Search over biaxial strain in the (001) plane for AgHgAsS3 (Cc). Goal: mean nearest-neighbour distance 2.365 Å ± 0.001 Å. Each run uses PET-OMat-S in UPET 0.3.1. Runs are available only at -1, -0.5, 0, +0.5 and +1 %.

The search begins at 0 %, with a result of 2.368 Å. Current result: too high. Because stretching a crystal usually moves its atoms apart, the search moves to -1 %. Result: 2.362 Å.

From a straight line through the two latest results, the target is expected near -0.50 %. At -0.5 %, the nearest setting available, the result is 2.365 Å. The target is 2.365 Å, and this result is within tolerance. The search ends after three runs.